We calculate the Debye temperature of 9 crystals of space group R3 one by one with MACE-MPA-0 in MACE until one lands within 20 K of 293 K. For each candidate, the mean nearest-neighbour distance is known from earlier calculations and appears in the following table.

| candidate | mean nearest-neighbour distance (Å) |
|---|---|
| Zr4Te3SO4 | 2.344 |
| Mg2ZrTiO6 | 1.988 |
| TiAl3O6 | 1.885 |
| Zr3Si3N8 | 1.815 |
| Pd3PtSi4 | 2.490 |
| Ti3Ag2P6TeO24 | 1.648 |
| HfMn2SnO6 | 2.089 |
| ScGaO3 | 1.996 |
| Al3GaO6 | 1.884 |

Within crystals of space group R3, a larger mean nearest-neighbour distance mostly means a lower Debye temperature, as earlier results show. This trend steers the selection. The search begins with Mg2ZrTiO6. Its Debye temperature comes out at 629 K. Too high. The next choice is Pd3PtSi4, with a larger mean nearest-neighbour distance of 2.490 Å, and it returns 175 K. A straight line through the last two results puts the target at a mean nearest-neighbour distance of about 2.360 Å. The closest remaining candidate is Zr4Te3SO4, at 2.344 Å, and it gives 284 K. The result lies within the tolerance, so this is the crystal we look for, found after three runs.